## Which of the crystals of four elements has the effective electron mass we want?

The question is which of 9 crystals of four elements has an effective electron mass of 1.0 mₑ, to within 0.1 mₑ. To answer it, we calculate the effective electron mass candidate by candidate, using revTPSS in VASP 6.6.1. Keep in mind that the structures were first relaxed with r2SCAN, and only then were the values calculated with another method. Here is the band gap for each candidate, as found in earlier calculations:

| candidate | band gap (eV) |
|---|---|
| Si2GePbO8 (P3) | 2.123 |
| Sr3HfSnO7 (I4mm) | 3.247 |
| Ba3CaNb2O9 (P6_3/mmc) | 3.294 |
| CsSnICl2 (P4/mmm) | 0.479 |
| LaIn4Bi3O12 (Pm) | 2.857 |
| CsSnI2Cl (P4/mmm) | 0.444 |
| Ba3Ti2SnO9 (Cmmm) | 2.412 |
| NaLaTi2O6 (Fm-3m) | 1.901 |
| TaNbAl2O8 (Cm) | 3.795 |

Earlier results tell us something useful about crystals of four elements: when the band gap is larger, the effective electron mass is mostly larger as well. This guides which candidate we pick.

We begin with CsSnICl2, and the result is 0.1 mₑ.

That is too low, so next we try a crystal with a larger band gap: NaLaTi2O6, whose band gap is 1.901 eV. It gives 0.6 mₑ.

The linear estimate from the last two results is a band gap of about 3.039 eV. Among those left, LaIn4Bi3O12 is nearest at 2.857 eV, and its result is 1.0 mₑ.

This crystal meets the target of 1.0 mₑ, so no more candidates need to be checked. In total the search took three runs.